Here is our question. Which of 12 crystals that contain potassium has a maximum zone-centre phonon frequency without LO shift of 602.5 cm⁻¹, within 30.0 cm⁻¹? We calculate the maximum zone-centre phonon frequency without LO shift for one candidate at a time, using PBEsol in the unnamed plane-wave code. Before starting, look at the mean atomic mass. The table gives it for all candidates.

| candidate | mean atomic mass (u) |
|---|---|
| K5CuSb2 (R-3m) | 62.82 |
| K3Ta2NbO9 (P4/mmm) | 47.74 |
| KSbO2 (R-3m) | 48.21 |
| KBeN (Cmce) | 20.71 |
| K2ZrSb2S6 (P-3) | 55.03 |
| KLuZnH6 (P3m1) | 31.72 |
| KNaTa2S6 (P4/mmm) | 61.63 |
| KMgScN2 (P-4m2) | 27.27 |
| K2Na3F5 (I4/mmm) | 24.22 |
| K2GeF6 (P-3m1) | 29.42 |
| K2RhF6 (P-3m1) | 32.79 |
| K5AgS3 (P-62m) | 44.39 |

For crystals that contain potassium, a higher mean atomic mass mostly goes with a lower maximum zone-centre phonon frequency without LO shift. Earlier results show this. It helps us pick the next candidate.

Let us begin with KSbO2. Its maximum zone-centre phonon frequency without LO shift is 383.0 cm⁻¹.

This result is too low. So we pick a crystal with a lower mean atomic mass. We choose K5AgS3, whose mean atomic mass is 44.39 u. It gives 259.2 cm⁻¹.

The result for K5AgS3 is a surprise. It lies further from the target, although the mean atomic mass suggested otherwise. The mean atomic mass is not the only factor. The search continues. Since we're below the target, we try K2GeF6, with its lower mean atomic mass of 29.42 u. It gives 583.3 cm⁻¹.

This crystal fits. The search is over.